# ZnS (wurtzite): finding the thickness of a film with (10-10) faces that gives the wanted electron affinity

The question here is which thickness of a film with (10-10) faces brings the electron affinity of ZnS (wurtzite) to 3.61 eV, within 0.01 eV. I ran PBEsol in GPAW to find it. The available runs cover 6.6, 9.8, 13.1 and 16.4 Å and nothing in between.

My first calculation is at 13.1 Å. It gives 3.75 eV. That is too high, and one run does not tell me which way to go, so I try 6.6 Å next. It gives 3.61 eV. This result meets the target within the tolerance, and two runs were enough.